# Finding the strain along [001] under uniaxial stress that gives SiGeN2O (Cm) a chosen transverse strain

Here we look for the strain along [001] under uniaxial stress at which the transverse strain of SiGeN2O (Cm) equals −0.150 %, within 0.030 %, based on PBEsol calculations in VASP. Runs are available only at the following settings: -2.4, -1.2, +1.2 and +2.4 %.

The search starts at −1.2 %, which gives 0.163 %. At this point the value is too high. We know that a crystal that is stretched in one direction usually shrinks across it. Following that, the next choice is +2.4 %, and the result is −0.275 %. Drawing a straight line through the last two results puts the target near +1.4 %. The closest setting on offer is +1.2 %, and it gives −0.132 %. That falls within the tolerance, which completes the search in three runs.

Each run described above appears in the table below, in the order in which it was carried out.

| strain (%) | transverse strain (%) |
|---|---|
| −1.2 | 0.163 |
| 2.4 | −0.275 |
| 1.2 | −0.132 |